**Finding the pressure that gives HC2 (P2_1/c) a chosen minimum direct gap**

The question here is at which pressure the minimum direct gap of HC2 (P2_1/c) reaches 2.807 eV, within 0.010 eV. I answered it with TASK calculations in VASP. These calculations start from structures that had already been relaxed with r2SCAN+D3(BJ). The set of possible settings is 0, 1, 2 and 3 GPa, and no others can be run.

The search begins at 0 GPa. Here the result is 2.964 eV. A value above the target at the end of the range leaves only one direction open. The run with 1 GPa comes next and gives 2.872 eV. A linear estimate from the last two runs puts the target near 1.7 GPa. The closest setting I can use is 2 GPa. The result there is 2.807 eV. This result is within the tolerance of the target. The search ends here.